Our aim was to find a candidate among 10 films with (10-10) faces with a surface energy within 0.1 J/m² of 2.4 J/m². The calculations were done one crystal at a time in GPAW with PBEsol.

The table below lists the mean nearest-neighbour distance of each candidate, taken from earlier calculations.

| candidate | crystal structure | film | mean nearest-neighbour distance (Å) |
|---|---|---|---|
| HgTe(10-10) | wurtzite | 4.0 Å | 2.752 |
| BeS(10-10) | wurtzite | 17.7 Å | 2.068 |
| CaCdPb(10-10) | P-62m | 13.3 Å | 3.054 |
| HfNbC2(10-10) | R-3m | 5.5 Å | 2.065 |
| CrPtTe4(10-10) | P-3m1 | 6.9 Å | 2.618 |
| Ga2InTl3C3(10-10) | P-62m | 16.0 Å | 2.346 |
| NbW2(10-10) | CdI2 type | 3.9 Å | 2.482 |
| Na3P(10-10) | P6_3/mmc | 17.1 Å | 2.779 |
| CoTe(10-10) | NiAs type | 13.3 Å | 2.522 |
| AlN(10-10) | wurtzite | 13.5 Å | 1.856 |

Previous results for films with (10-10) faces suggest that the mean nearest-neighbour distance and the surface energy tend to move in opposite directions: a larger mean nearest-neighbour distance mostly means a lower surface energy. We let this guide our choice. First we calculated Na3P(10-10): 0.8 J/m². The result is too low. Ga2InTl3C3(10-10), with a mean nearest-neighbour distance of 2.346 Å, is a candidate with a smaller mean nearest-neighbour distance, and it gives 1.1 J/m². That falls short of the target. Moving to a smaller mean nearest-neighbour distance, we tried BeS(10-10) at 2.068 Å, which gives 0.7 J/m². Against our rule of thumb, BeS(10-10) ends up further from the target. This shows that the mean nearest-neighbour distance is not the only thing that counts, so we continued the search. Since the last result is too low, the next candidate has a smaller mean nearest-neighbour distance: AlN(10-10), at 1.856 Å, giving 2.3 J/m². Since this is within the tolerance of the target, we can stop here.